Calculations with PBEsol in the unnamed plane-wave code were run to find the strain along [010] under uniaxial stress that brings the volume per atom of Si2GeN4 (P2_1/m) to 11.22 Å³, within 0.01 Å³. For this search, the permitted settings are -2, -1, 0, +1 and +2 % and no others.

The search begins at 0 %, which gives 11.08 Å³. It is known that stretching a crystal usually gives it more volume. As the current value is too low, the next setting is +2 %, and it gives 11.21 Å³. The target of 11.22 Å³ is met within the tolerance, and no further runs are needed.